## Strain along [010] under uniaxial stress and the volume per atom of PbZrO3 (Amm2)

For PbZrO3 (Amm2), the strain along [010] under uniaxial stress is sought that gives a volume per atom of 15.04 Å³ to within 0.01 Å³. Each setting is evaluated with PET-OMat-S in UPET. Calculations are available only at -1.5, -0.75, 0, +0.75 and +1.5 %, so the question can be answered only for these settings.

For the first run, at -1.5 %, the value obtained is 14.92 Å³. Given that stretching a crystal usually gives it more volume, and that the present value is too low, the setting -0.75 % follows. Its result is 14.95 Å³. From a straight line through the latest two points, the target is expected at about +1.50 %. The next run therefore uses +1.5 %, the closest available setting, and yields 15.08 Å³. Drawing a straight line through the two most recent results puts the target near +0.81 %. The closest setting that can be used, +0.75 %, yields 15.04 Å³. In total four runs were needed, as this result falls within the tolerance.